We searched 13 crystals that contain ruthenium for one with a density of states near the Fermi level of 0.704 states/eV per atom, to within 0.040 states/eV per atom. Candidates were calculated one after the other with r2SCAN in VASP.

We list below the mean atomic mass of all candidates, which is known beforehand.

```
candidate             mean atomic mass (u)
RuMo (P4/mmm)                           99
PtRu9 (P-6m2)                          110
RuSe4 (C2/m)                            83
Sr2ZrRuO6 (I4/m)                        46
CoNiRu (C2/m)                           73
RuPbAsP (P3m1)                         104
Ni3RuSiGe3 (Pm)                         65
Ni3Pd2PtRu2 (Pmm2)                      98
RuGe2 (I4/mmm)                          82
AlCuRu (Imma)                           64
AlGaCo2Cu2Ru2 (P4mm)                    68
Hf2Ru3MoSi3 (Amm2)                      93
Ru4SbP (P4mm)                           93
```

Earlier results for crystals that contain ruthenium show that those with a higher mean atomic mass mostly have a higher density of states near the Fermi level. We use this to guide the choice of candidates.

For the first candidate, AlCuRu, the calculation yields a density of states near the Fermi level of 0.530 states/eV per atom. Too low a value calls for a higher mean atomic mass. The next candidate is CoNiRu, at 73 u, and it gives 1.149 states/eV per atom. A straight line through the last two results puts the target at a mean atomic mass of about 67 u. Of the candidates left, AlGaCo2Cu2Ru2 comes nearest (68 u), and it gives 0.715 states/eV per atom. That matches the target of 0.704 states/eV per atom, so this is the crystal sought, found after three runs.